Which of 10 crystals of space group R3m has a density of 6.52 g/cm³, within 0.10 g/cm³? You calculate the density for one candidate at a time with PET-MAD-S 1.6 in UPET 0.3.1. For each candidate you already know the mean atomic mass, as listed here.

| candidate | mean atomic mass (u) |
|---|---|
| Y4GaN5 | 50 |
| Mg2Cd2Te3Se | 92 |
| In2SbP | 96 |
| Al4GaN5 | 25 |
| GaAgBrN | 68 |
| YSc3AlN5 | 32 |
| K2Mg3Ga3 | 45 |
| TiSiC2 | 25 |
| TiRe3Te4S4 | 104 |
| NbGe2B | 62 |

Past results for crystals of space group R3m guide the search. In these crystals a higher mean atomic mass mostly means a higher density.

1. First you compute Al4GaN5 and get 3.87 g/cm³.
2. That is too low, so the next candidate has a higher mean atomic mass: GaAgBrN, with 68 u. It gives 6.53 g/cm³.

That matches the target of 6.52 g/cm³, and the search ends after two runs.